The hunt through crystals that contain platinum for a given effective hole mass

To find which of 12 crystals that contain platinum reaches an effective hole mass of 2.62 mₑ, to within 0.10 mₑ, the candidates go through PBEsol calculations in the unnamed plane-wave code one at a time.

From earlier calculations, the band gap of each candidate is already known:

| candidate | band gap (eV) |
|---|---|
| PtSn3SeS7 (R3m) | 0.7 |
| Cs2PtI2Cl2 (Cmmm) | 1.4 |
| Mg2Pt3O8 (P6_3mc) | 1.1 |
| Zr2Hf4Ni3Pt3Ge6 (Pmm2) | 0.4 |
| SrPtTeO6 (P312) | 2.3 |
| ZrHf5Ni3Pt3Ge6 (Pmm2) | 0.4 |
| Ti4NiPt3Ge4 (P-43m) | 0.7 |
| Zr4PdPt3Ge4 (P-43m) | 1.0 |
| Ti4Pd3PtGe4 (P-43m) | 0.7 |
| PdPtI4 (Pc) | 0.7 |
| Cs2PtClF5 (I4mm) | 2.4 |
| SrCaPt3O8 (R3m) | 0.8 |

Earlier results for crystals that contain platinum show that those with a larger band gap mostly have a larger effective hole mass. This guides the choice of the next candidate.

Calculated first, Ti4Pd3PtGe4 yields an effective hole mass of 0.79 mₑ.

The result lies below the target. We move to a crystal with a larger band gap, Cs2PtI2Cl2 (1.4 eV), and get 1.69 mₑ.

A straight line through the last two results puts the target at a band gap of about 2.1 eV. Of the crystals left, SrPtTeO6 comes nearest, at 2.3 eV, and gives 2.65 mₑ.

This is the crystal the search was looking for, found after three runs.